The target is a minimum direct gap of 0.8 eV, with a tolerance of 0.1 eV, and the candidates are 11 crystals of space group P4/nmm. Their minimum direct gap is calculated individually with LDA in GPAW 26.7.0. The structures used here are those obtained earlier by relaxation with PBEsol.

The table below gives the known mean atomic mass of every candidate.

```
candidate   mean atomic mass (u)
BaCuSeF                       75
Li2TiGeO5                     24
NaCaSb                        62
CuBiSeO                       92
RbMnSb                        87
CsMnSb                       103
BaCuTeF                       87
BaCdAsF                       86
CsKAgSbCl6                    61
NaMgSb                        56
CsKScAgCl6                    54
```

For crystals of space group P4/nmm, previous calculations indicate that the minimum direct gap is mostly smaller where the mean atomic mass is higher. The candidates are selected on this basis. The first candidate is Li2TiGeO5, whose minimum direct gap comes out as 3.8 eV. The result exceeds the target. The next candidate is therefore BaCdAsF, whose mean atomic mass is higher at 86 u. Its result is 0.8 eV. This crystal is therefore the one sought, and the search ends.